At what thickness of a film with (311) faces does the mean nearest-neighbour distance of Ag (fcc) reach 2.8462 Å, to within 0.0030 Å? This is answered with a series of r2SCAN calculations in the unnamed code. Runs are possible at 4.9, 7.3, 9.8 and 12.2 Å and at no other setting.

The search begins with a run at 7.3 Å. The result is 2.8272 Å. The value is below the target. With only one point, the direction is not yet known, so the next run is at 4.9 Å, giving 2.7879 Å. The last step went the wrong way, so the next run is at 12.2 Å, on the other side. It gives 2.8479 Å. As this falls within the tolerance, the search is complete after three runs.

Each run discussed in this section appears in the table below, listed in the order in which it was made.

| thickness (Å) | mean nearest-neighbour distance (Å) |
|---|---|
| 7.3 | 2.8272 |
| 4.9 | 2.7879 |
| 12.2 | 2.8479 |